To find the biaxial strain in the (0001) plane at which the mean nearest-neighbour distance of MgSiAs2 (R-3m) comes to 2.6177 Å (within 0.0020 Å), I did a series of PBEsol calculations with VASP. Keep in mind that the calculations can only be done at 0, +1, +2 and +3 %.

I started at 0 %, which gave 2.5975 Å.

With the current value too low, and given that stretching a crystal usually moves its atoms apart, the sensible next step was +2 %. It produced 2.6184 Å.

Since that falls inside the tolerance, no further runs were needed. In total it took two runs.

For exactly 2.6177 Å, interpolating between the runs suggests roughly +1.93 %.